At which biaxial strain in the (001) plane does the density of Cs3RbCl4 (Cmmm) come to 3.55 g/cm³, within 0.01 g/cm³? This is determined here by calculations with PET-OMat-S, carried out in UPET. Runs can be performed at -1, 0, +1 and +2 %, and at no settings in between.

The search begins at -1 %, with a result of 3.67 g/cm³. At this point the result is too high. It is known that stretching a crystal usually lowers its density. This points the search toward 0 %, where the value is 3.61 g/cm³. According to a straight line through the previous two runs, the target lies at about +1.0 %. At +1 %, the setting closest to this, the calculation gives 3.55 g/cm³. This is within the tolerance of the target, so the search ends here.

Each run mentioned above appears in the table that follows, in the order in which it was performed.

```
strain (%)  density (g/cm³)
-1                     3.67
0                      3.61
1                      3.55
```